# Which of the crystals of three elements has the maximum zone-centre phonon frequency without LO shift we want?

There are 11 crystals of three elements to choose from, and the target is a maximum zone-centre phonon frequency without LO shift of 362.64 cm⁻¹, within 20.00 cm⁻¹. Each candidate gets its own PBE calculation in VASP 6.6.1.

For every candidate, the mean nearest-neighbour distance is known from previous calculations:

```
candidate,structure,mean nearest-neighbour distance (Å)
NaBiS2,R-3m,2.88
Ga5SbP4,Imm2,2.41
K2PtBr6,Fm-3m,2.78
WSeO2,P4/mmm,2.06
GaInPt,half-Heusler,2.71
ZrSi3O8,P3,1.65
Hf4CN,Cmmm,2.25
WSiC2,P6_3mc,1.94
GeSnO4,P-42_1m,1.95
Na2AuP,Cmcm,2.67
CrAgS2,R3m,2.41
```

Guided by earlier results for crystals of three elements, the search relies on the finding that those with a larger mean nearest-neighbour distance mostly show a lower maximum zone-centre phonon frequency without LO shift.

First up is Na2AuP, with a result of 331.02 cm⁻¹. Below the target, then. Next in line is Ga5SbP4, chosen for its smaller mean nearest-neighbour distance of 2.41 Å, and it gives 360.72 cm⁻¹. That matches the target of 362.64 cm⁻¹, so this crystal is the one sought.